To identify a crystal with a maximum zone-centre phonon frequency without LO shift of 183.59 cm⁻¹ (tolerance 20.00 cm⁻¹) among 13 crystals of three elements, candidates were calculated sequentially with SevenNet-l3i5+D3(BJ) in SevenNet.

The following table lists the candidates with their mean atomic masses, which are known beforehand.

| candidate | mean atomic mass (u) |
|---|---|
| LuScO3 (R3m) | 53.58 |
| TiPtS4 (P2/m) | 61.86 |
| In2SeS (R3m) | 85.17 |
| HfMoO5 (Pmn2_1) | 50.63 |
| ZnSnO2 (I4mm) | 54.02 |
| MgSiO3 (Cm) | 20.08 |
| YInN2 (C2/m) | 57.94 |
| ZnGeN2 (R3m) | 41.51 |
| Al2CS (R3m) | 24.51 |
| Sc5GaN6 (P2/m) | 31.55 |
| BaTiO3 (P4mm) | 46.64 |
| AlInAs2 (R3m) | 72.91 |
| Zn3Cd2Te5 (R3m) | 105.90 |

The selection uses a trend from earlier results for crystals of three elements: where the mean atomic mass is higher, the maximum zone-centre phonon frequency without LO shift is mostly lower.

The first candidate is LuScO3. Its maximum zone-centre phonon frequency without LO shift comes out as 602.48 cm⁻¹. The result exceeds the target. The next candidate has a higher mean atomic mass: Zn3Cd2Te5 (105.90 u), which gives 182.77 cm⁻¹. This is the required crystal. The search is complete after two runs.